# Tuning the density of states near the Fermi level of TiH2 (I4/mmm) by thickness of a film with (101) faces

The target is a density of states near the Fermi level of 0.539 states/eV per atom for TiH2 (I4/mmm), within 0.008 states/eV per atom. We calculate with PBE in GPAW 26.7.0 to locate the thickness of a film with (101) faces that gives it. Runs are available at 5.1, 7.6, 10.2 and 12.7 Å and at no other setting.

We start at 7.6 Å and obtain 0.571 states/eV per atom.

This is too high, and one run does not show which way to go, so we try 12.7 Å next. It gives 0.544 states/eV per atom. The result lies within the tolerance, which ends the search after two runs.